**Target electron affinity: a search over films with (110) faces**

Which of 8 films with (110) faces has an electron affinity of 3.711 eV, within 0.100 eV? We compute the electron affinity one candidate at a time with r2SCAN in VASP 6.6.1. These calculations use structures relaxed with PBE.

Each candidate's band gap, from earlier calculations:

| candidate | crystal structure | film | band gap (eV) |
|---|---|---|---|
| GeSnO4(110) | I4_1md | 9.4 Å | 2.0 |
| CsI(110) | – | 10 Å, Cs at the surface | 4.0 |
| GaP(110) | zinc blende | 5.8 Å | 0.7 |
| GaSb(110) | zinc blende | 13.2 Å | 0.6 |
| Si(110) | diamond | 15.5 Å, H-capped | 1.1 |
| BaS(110) | rock salt | 6.8 Å | 1.5 |
| CsK2I3(110) | – | 10 Å, K at the surface | 3.6 |
| Sn3H(110) | – | 14 Å, H-capped, H at the surface | 0.2 |

For films with (110) faces, earlier results mostly pair a larger band gap with a smaller electron affinity, and this guides the search.

1. The search begins with BaS(110), at 2.080 eV.
2. Below the target, hence Sn3H(110) next, whose band gap of 0.2 eV is smaller. Result: 4.436 eV.
3. The last two results, joined by a straight line, suggest a band gap of roughly 0.6 eV. The remaining candidate nearest to it, GaSb(110) at 0.6 eV, yields 4.091 eV.
4. From a straight line through the last two points, the band gap should be near 1.0 eV. We choose Si(110), with 1.1 eV, and obtain 3.692 eV.

That matches 3.711 eV within tolerance, and this crystal is the one looked for, found after four runs.